Among 13 crystals of space group P4/mmm, we look for one with a volume per atom of 12.6 Å³, to within 0.3 Å³. Candidates are calculated one after another with PET-OMat-S in UPET.

The mean atomic mass is already known for each candidate and is listed below.

```
candidate,mean atomic mass (u)
TiTa,114.41
Al3RhRu2,64.33
BaZrFe2O6,43.62
Hg2Pt,198.75
Zn3InSe3S,72.49
AlCo2W,82.17
MnNi,56.82
Ba2FeNiO6,48.52
MnFeCo2,57.16
Co2NiRu,69.41
TiCo2W,87.39
TiVN2,31.71
ZrCdSeO2,62.92
```

Within crystals of space group P4/mmm, earlier results show that candidates with a higher mean atomic mass mostly have a larger volume per atom. The next candidate is chosen accordingly. For Co2NiRu, the first candidate, the calculated volume per atom is 11.6 Å³. The last result is too low, so the next candidate has a higher mean atomic mass: AlCo2W, with 82.17 u. It gives 12.7 Å³. The result is within the tolerance, so this is the crystal that was looked for.